Using PBE+D3 in GPAW 26.7.0, we determined the strain along [010] under uniaxial stress required for the minimum direct gap of Al8In2Sb5P5 (Cm) to equal 0.69 eV within 0.01 eV. The structures were not relaxed in this step but had already been optimised with r2SCAN. Runs are available at 0, +1.5, +3 and +4.5 % and at no other settings.

The first run was performed at 0 % and gave 0.53 eV.

The result at the limiting setting was too low, which left a single direction open for the search. The value obtained with +1.5 % was 0.62 eV.

A straight line through the last two points reaches the target at about +2.7 %. The nearest available setting is +3 %, which gave 0.66 eV.

From a linear estimate through the last two runs, the target should be reached at roughly +4.1 %. At +4.5 %, the closest accessible setting, the value was 0.69 eV.

With this value inside the tolerance, the search was concluded.

The runs set out above are listed again below, in the order in which they were completed.

```json
[
  {"strain (%)": 0, "minimum direct gap (eV)": 0.53},
  {"strain (%)": 1.5, "minimum direct gap (eV)": 0.62},
  {"strain (%)": 3, "minimum direct gap (eV)": 0.66},
  {"strain (%)": 4.5, "minimum direct gap (eV)": 0.69}
]
```